**Finding the pressure that gives ZrHfSe4 (I-4m2) a chosen mean nearest-neighbour distance**

Calculations with PBEsol in VASP are used to find the pressure at which the mean nearest-neighbour distance of ZrHfSe4 (I-4m2) comes to 2.6116 Å, within 0.0010 Å. Only the settings 0, 1.5, 3 and 4.5 GPa are available for runs.

The result of the first run, at 0 GPa, is 2.6311 Å. It is known that pressure usually brings the atoms closer together. As the value obtained so far is too high, the search moves to 1.5 GPa, and the result there is 2.6203 Å. Drawing a straight line through the two latest points puts the target at roughly 2.7 GPa. At 3 GPa, the nearest available setting, the result is 2.6111 Å. The target, 2.6116 Å, is reached within the tolerance, so the search ends.